Among 12 crystals of space group P-3m1, a crystal with a net spin moment per atom of 1.168 μB (tolerance 0.040 μB) is sought. Candidates are calculated one after the other with LDA using SIESTA. The crystal structures were relaxed beforehand with PBEsol.

The table below lists the candidates together with their density of states near the Fermi level, as obtained in earlier calculations.

```
candidate   DOS within 0.2 eV of the Fermi level (states/eV per atom)
TiNb2O6                                                         0.713
CrFeTe2                                                         0.530
Mg2CuO3                                                         0.654
Ti2CrN3                                                         0.508
MnPdTe2                                                         0.548
Ba2TiMoS6                                                       0.458
NiPd                                                            1.985
CaMn2Sb2                                                        1.147
Co2Ir                                                           1.004
Na2MnN2                                                         0.410
Ba2TiMnSe6                                                      0.345
MnFe3Co2                                                        1.143
```

The choice is guided by earlier results for crystals of space group P-3m1, in which the net spin moment per atom is mostly larger where the density of states near the Fermi level is higher.

A first calculation is made for Mg2CuO3, giving 0.167 μB. The value falls short of the target. Next, CaMn2Sb2 is chosen for its higher density of states near the Fermi level (1.147 states/eV per atom), and 1.177 μB is obtained. The search is ended here, since this crystal is the one sought. It was found after two runs.